### Which of the crystals of three elements has the target mean nearest-neighbour distance?

This search covers 10 crystals of three elements. The goal is a mean nearest-neighbour distance of 2.83 Å within 0.02 Å, and we calculate candidates one at a time using rev-vdW-DF2 in VASP 6.6.1.

The table below lists the mean atomic mass of each candidate, which is already known.

| candidate | structure | mean atomic mass (u) |
|---|---|---|
| TiPbBr6 | P312 | 92 |
| Mo2SeS3 | P3m1 | 61 |
| GeSn2Pb3 | P3m1 | 155 |
| Sn4TeS7 | R3m | 69 |
| Al2Ge2Te5 | P-3m1 | 93 |
| GaGeTe3 | P-31m | 105 |
| Cd2TeSe | P4/nmm | 108 |
| GePBr | Ima2 | 61 |
| MoSn2S6 | C2/m | 58 |
| Bi4Te5Se | R-3m | 155 |

Past results for crystals of three elements point the way: a higher mean atomic mass has mostly come with a larger mean nearest-neighbour distance, and the choice follows from that.

The first candidate is Mo2SeS3, and its mean nearest-neighbour distance comes out as 2.45 Å.

Below the target. Cd2TeSe has a higher mean atomic mass, 108 u, and gives 2.84 Å.

That meets the target: Cd2TeSe gives 2.84 Å, close enough to 2.83 Å. This took two runs.